The question is at which biaxial strain in the (0001) plane the strain normal to the plane of CoCu (P3m1) reaches -1.4 %, within 0.1 %. Calculations with MEAM in LAMMPS 22 Jul 2025 are used to answer it. Only the settings -1.5, -0.75, +0.75 and +1.5 % were available for the calculations.

The first run, at -1.5 %, gave 1.4 %.

Given that a crystal that is stretched in a plane usually gets thinner across it, a value that is too high indicates on which side the next setting should lie. Accordingly, +0.75 % was chosen and gave -0.7 %.

According to a linear estimate based on the last two runs, the target lies at about +1.50 %. The nearest possible setting is +1.5 %, and it gave -1.4 %.

The result agrees with the target of -1.4 % within the tolerance, so no further runs are needed. The search took three runs.